The task: among 16 crystals of space group P6/mmm, find one with a density of 5.89 g/cm³, give or take 0.30 g/cm³. Each candidate is calculated separately with LDA, using VASP.

We already know the mean atomic mass of every candidate, as listed below.

| candidate | mean atomic mass (u) |
|---|---|
| LaEuGe4 | 96.9 |
| HfB2 | 66.7 |
| RbC8 | 20.2 |
| MgB2 | 15.3 |
| NbSi2 | 49.7 |
| BaLi5 | 28.7 |
| CoSn | 88.8 |
| CdCo | 85.7 |
| Cs2Co3SN2 | 62.8 |
| Cs2Zn3SeN2 | 71.1 |
| TeSeO6 | 37.8 |
| TiCo6Ge6 | 64.4 |
| Mo | 96.0 |
| ReSeO6 | 45.1 |
| LaZn5 | 77.6 |
| HfSi2 | 78.2 |

Among crystals of space group P6/mmm, a higher mean atomic mass has mostly gone with a higher density in earlier results, which tells us where to look.

Our first calculation is for ReSeO6, and it gives a density of 5.37 g/cm³.

This is too low, so a crystal with a higher mean atomic mass is chosen next: NbSi2, with a mean atomic mass of 49.7 u. It gives 5.72 g/cm³.

So this crystal is the one we were looking for.